Target: a density of 8.8 g/cm³, within 0.3 g/cm³, for one of 13 crystals that contain hafnium. Calculations are done one at a time with PET-MAD-S 1.6 in UPET.

Candidates with their known mean atomic mass:

```
candidate    structure  mean atomic mass (u)
HfTiO4           P-4m2                    48
Zr3HfMo2N6       P-3m1                    61
ZrHf6TiC2N6         Pm                    82
Hf3C2N            C2/m                    96
ZrHfTi2O8        P-4m2                    41
Hf2Ta3C5          Immm                    96
Hf2TiNbN4         P2/m                    69
Hf3Si3As8         Imm2                    87
HfRu         CsCl type                   140
HfPdGe2         P4/mmm                   108
Sc2Hf3PC4          R3m                    70
HfPdGe          P4/nmm                   119
Hf3Ru2          P6_3/m                   148
```

Guide for the choice: in earlier results for crystals that contain hafnium, mean atomic mass and density mostly rise together.

1. Beginning with Hf2TiNbN4 gives 10.5 g/cm³.
2. To bring the value down, HfTiO4 is chosen (mean atomic mass 48 u, lower). Result: 7.6 g/cm³.
3. A straight line through the last two results puts the target at a mean atomic mass of about 57 u. Nearest among those left is Zr3HfMo2N6 (61 u), which gives 8.7 g/cm³.

Close enough to 8.8 g/cm³, so this crystal is the answer. Stopped after three runs.